To find the share of Ac replaced by La that brings the density of Ac (fcc) to 8.09 g/cm³ (within 0.10 g/cm³), I ran a series of r2SCAN calculations with VASP. The choice is limited to 0, 25, 50, 75 and 100 %, so any answer has to be one of those.

At 75 % the result is 6.81 g/cm³. This falls short of the target. To find out which way to move, the next run is at 25 %, and it comes out at 7.73 g/cm³.

Fitting a straight line to the last two runs suggests 5 %. The closest setting on offer is 0 %, and the result is 8.12 g/cm³. That meets the target within the tolerance, and the search ends here.

Here is the full list of runs, in the order I ran them:

```
share replaced (%)  density (g/cm³)
75                             6.81
25                             7.73
0                              8.12
```